### Picking one of the crystals of space group P4/mmm by its elastic constant C44

The question here is which of 12 crystals of space group P4/mmm has an elastic constant C44 of 38.09 GPa, within 4.00 GPa, where the elastic constant C44 is calculated with SevenNet-l3i5 in SevenNet 0.13.0 one candidate at a time. For each candidate, the volume per atom is known from earlier work, and the table below summarises it.

```
candidate,volume per atom (Å³)
Co2NiPt,12.2
Co5Pd,11.9
Al4CoRhIr2,13.2
Al2NiRu,13.1
Sr2SnPbO6,14.9
Ba2TiMnO6,13.0
Cu6SnSb,14.6
Ba2CeNbO6,16.3
NaLaZr2O6,14.4
Hf2CuPt,17.8
Ca2TiVO6,11.6
Sn2TeS,28.8
```

Since earlier results for crystals of space group P4/mmm show that those with a larger volume per atom mostly have a lower elastic constant C44, we let the volume per atom guide which candidate comes next.

1. The search begins with Ca2TiVO6, at 77.75 GPa.
2. Because the result is too high, we choose Ba2CeNbO6 next, whose volume per atom of 16.3 Å³ is larger. Its value is 46.82 GPa.
3. A linear estimate based on the last two results points to a volume per atom of about 17.6 Å³. Among the candidates still open, Hf2CuPt (17.8 Å³) is nearest, giving 46.43 GPa.
4. The target lies below this value. The next crystal should have a larger volume per atom, and Sn2TeS, at 28.8 Å³, is chosen. Its result is 11.77 GPa.

The search ends here without a match. Going by the results so far and the rule that guided the search, the crystal we are after should have a volume per atom between 17.8 Å³ and 28.8 Å³, but none of the candidates we have not yet tried falls in that range. The closest result came from Hf2CuPt, at 46.43 GPa.